Share of As replaced by P and the density of Hg2GeSnAs4 (I-4)

The task is to find the share of As replaced by P that brings the density of Hg2GeSnAs4 (I-4) to 6.94 g/cm³. A deviation of up to 0.03 g/cm³ is accepted. We use PBEsol in VASP 6.6.1. We can compute results at 0, 25, 50, 75 and 100 %, and at no other setting.

The search begins at 25 %, with a result of 6.81 g/cm³.

The result falls short of the target. We need a second point to find the direction. At 75 % we get 6.49 g/cm³.

The last two runs suggest, on a straight line, about 5 %. So the next run is at 0 %, the nearest setting. It gives 6.94 g/cm³.

The value falls within the tolerance. The search took three runs in all.